Finding the pressure that gives NbWCN (P3m1) a chosen mean nearest-neighbour distance

We look for the pressure that brings the mean nearest-neighbour distance of NbWCN (P3m1) to 2.203 Å within 0.001 Å, using SevenNet-0 in SevenNet. Runs are possible at 0, 3, 6, 9 and 12 GPa, and at no other setting.

A first run at 0 GPa returns 2.209 Å.

We know that pressure usually brings the atoms closer together. With the current value too high, this points to 3 GPa, which yields 2.203 Å. We accept this result, since it falls within the tolerance around the target 2.203 Å. The search ends after two runs.